I search for the biaxial strain in the (11-20) plane that gives LiCoO2 (R-3m) a mean nearest-neighbour distance of 1.9432 Å (tolerance 0.0010 Å), calculating with PBEsol in VASP. My calculations are restricted to -1.5, -1, -0.5 and 0 %, so the answer has to come from those runs.

At -1.5 % the first run gives 1.9287 Å. The value so far is too low. Since stretching a crystal usually moves its atoms apart, I moved to -0.5 %, which gives 1.9437 Å. The result matches the target of 1.9432 Å closely enough, so I end the search.